This search runs through 13 crystals that contain tantalum one by one. It stops at an elastic constant C11 of 458.13 GPa, within 10.00 GPa. All calculations use PET-OMAD-S in UPET. Earlier calculations give the mean nearest-neighbour distance of each candidate:

| candidate | structure | mean nearest-neighbour distance (Å) |
|---|---|---|
| TaNbC2 | R3m | 2.072 |
| Ta3Nb | Fm-3m | 2.841 |
| HfTaVN3 | P3m1 | 2.136 |
| TaNb4C5 | R-3m | 2.220 |
| Ta3Ge5 | P4/mmm | 2.785 |
| TaVMo2C4 | R3m | 2.131 |
| Ta3Sb | Pm-3n | 2.697 |
| TiTa2Al | P4/mmm | 2.795 |
| Ta6AlGeC4 | P-6m2 | 2.281 |
| TaWMoAs3 | P3m1 | 2.552 |
| TaCuRu2 | Heusler | 2.626 |
| TaSi2Ge2C | P3m1 | 2.178 |
| TaNb4P5 | P-6m2 | 2.523 |

Earlier results for crystals that contain tantalum show a trend. Those with a larger mean nearest-neighbour distance mostly have a lower elastic constant C11. This guides the choice.

TaVMo2C4 is calculated first. It gives 509.63 GPa.

The result exceeds the target. So the search moves to a larger mean nearest-neighbour distance, picking TaNb4C5 (2.220 Å). The result is 452.88 GPa.

This is the crystal sought. The search ends after two runs.